Candidates among crystals that contain manganese for a wanted net spin moment per atom

Here is how I searched 12 crystals that contain manganese for a net spin moment per atom of 1.09 μB, within 0.04 μB. The runs used PBE in FLEUR, one candidate at a time. Before these runs, the structures were relaxed with a different method, LDA.

The table lists the density of states near the Fermi level of every candidate. These values come from earlier calculations.

```
candidate    structure  DOS within 0.2 eV of the Fermi level (states/eV per atom)
MnPt3       Cu3Au type                                                        0.8
Mn2Al2SnPb        P4mm                                                        0.6
LaMn2BiSb         P3m1                                                        0.6
TiMnPb2O6       P4/mmm                                                        0.1
MnNi3       Cu3Au type                                                        1.1
MnCrGa2        Heusler                                                        0.6
MnCrGe2        Heusler                                                        0.6
MnPd3       Cu3Au type                                                        1.0
MnFeCo3Pd3        Pmmm                                                        1.1
MnFeNi6         P4/mmm                                                        0.7
MnIr            P4/mmm                                                        0.9
Mn6ZnGeC2       P4/mmm                                                        0.7
```

For crystals that contain manganese, earlier results show a clear trend. A higher density of states near the Fermi level usually means a larger net spin moment per atom. So I picked candidates with that in mind. MnIr came first, with a result of 0.52 μB. Too low. Next was MnNi3, with a higher density of states near the Fermi level of 1.1 states/eV per atom. The result was 1.10 μB. That matches 1.09 μB within the tolerance. This is the one. It took two runs.